The question here is at which share of In replaced by Y the lattice parameter c of In2O3 (R-3c) reaches 14.4283 Å, within 0.0200 Å. Calculations with HSEsol in the unnamed plane-wave code are used to answer it. Calculations are available only at the following settings: 0, 25, 50, 75 and 100 %.

A first calculation at 75 % yields 14.8212 Å. Being above the target, this result calls for a second run to find the trend. At 50 % we obtain 14.6298 Å. From a linear estimate based on the last two runs, the target should be reached near 24 %. The closest setting we can use is 25 %, and it yields 14.5885 Å. Continuing in the same direction to 0 % gives 14.4219 Å, as the previous step had not gone far enough. The result lies within the tolerance of the target value, so no further runs are needed.

To summarise the procedure, the runs are set out below in the order in which they were carried out.

| share replaced (%) | c (Å) |
|---|---|
| 75 | 14.8212 |
| 50 | 14.6298 |
| 25 | 14.5885 |
| 0 | 14.4219 |